### Looking through crystals that contain lead for the right formation energy

Target: a formation energy of -0.4143 eV/atom, within 0.0300 eV/atom, among 10 crystals that contain lead. Each candidate is calculated separately with PET-OMat-S in UPET. The table lists the mean nearest-neighbour distance of each candidate, known from previous calculations.

```
candidate      structure  mean nearest-neighbour distance (Å)
La2Pb           P6_3/mmc                                3.373
Y2Zn4CoPb4          Pmm2                                2.881
Cs2GePbBr6        P4/mmm                                3.088
Hg3Pb2SeS4          Imm2                                2.697
Sn2Pb2TeSe2S      P4/mmm                                3.008
ZnCdCu4Pb2Te8       Amm2                                2.661
V6GaPb              Pm-3                                2.404
Si2Ge2PbC5           R3m                                1.961
Cr6GaPb             Pm-3                                2.224
Si3Pb2              C2/m                                2.503
```

Past results on crystals that contain lead point one way. A larger mean nearest-neighbour distance usually comes with a lower formation energy, and that helps decide what to try.

1. I started with Si3Pb2, which gives a formation energy of 0.3392 eV/atom.
2. Too high. Going to a larger mean nearest-neighbour distance, I picked Cs2GePbBr6 (3.088 Å), which gives -1.3308 eV/atom.
3. A linear estimate from the two most recent results suggests a mean nearest-neighbour distance of approximately 2.767 Å. The nearest remaining candidate is Hg3Pb2SeS4, with 2.697 Å, which yields -0.2178 eV/atom.
4. That's too high, so next is a crystal with a larger mean nearest-neighbour distance: Y2Zn4CoPb4, at 2.881 Å. It gives -0.1517 eV/atom.
5. Against the rule of thumb, Y2Zn4CoPb4 moved away from the target. Mean nearest-neighbour distance is a guide, not the whole story. Being above the target, this calls for a candidate with a larger mean nearest-neighbour distance. Sn2Pb2TeSe2S, at 3.008 Å, gives -0.4265 eV/atom.

This result fits, so this crystal is the answer and the search ends.